The aim is a lattice parameter c of 5.1581 Å (tolerance 0.0100 Å) for PdTe2 (CdI2 type), to be reached by varying the pressure. Calculations use r2SCAN in VASP 6.6.1. Runs can be carried out only at 0, 1.5, 3 and 6 GPa, with no intermediate settings.

A first calculation at 0 GPa returns 5.2516 Å. The value obtained so far is too high. It is known that pressure usually shortens the lattice parameters, so the search moves to 3 GPa and obtains 5.0881 Å. Linear estimation from the two latest runs gives about 1.7 GPa. The nearest available setting is 1.5 GPa, which returns 5.1523 Å. This lies within the tolerance, and the search ends after three runs.